At which biaxial strain in the (010) plane does the volume per atom of ScAl2GaN4 (Pm) reach 12.1 Å³, within 0.1 Å³? We answer this with PBEsol calculations in VASP 6.6.1. We can only run the calculations at 0, +1.5, +3 and +4.5 %.

At 0 %, the first result is 11.6 Å³.

Our value is too low, and stretching a crystal usually gives it more volume. The search therefore moves to +3 %, where we get 12.1 Å³. This is within the tolerance, so the search ends here.